For AlBN2 (R3m), a minimum direct gap of 3.760 eV is wanted, with a tolerance of 0.007 eV. The biaxial strain in the (0001) plane is changed from run to run, and the minimum direct gap is calculated each time with PBEsol in Quantum ESPRESSO. It should be kept in mind that runs are possible at -1.5, 0, +1.5 and +3 % and at no other settings.

At 0 %, the first run gives 3.658 eV. The result is too low, but with only one run it is not known which way the setting should be changed. A second run is therefore made at +1.5 %, and 3.746 eV is obtained. Since the last step was in the right direction but too short, the next run is made at +3 %, further along. It gives 3.783 eV. The search ends here without success. Between +1.5 % and +3 % there is no further setting, and the target of 3.760 eV is passed somewhere between their results, yet both lie outside the tolerance. +1.5 % gives the nearest value, 3.746 eV. Interpolating linearly, about +2.1 % would be needed.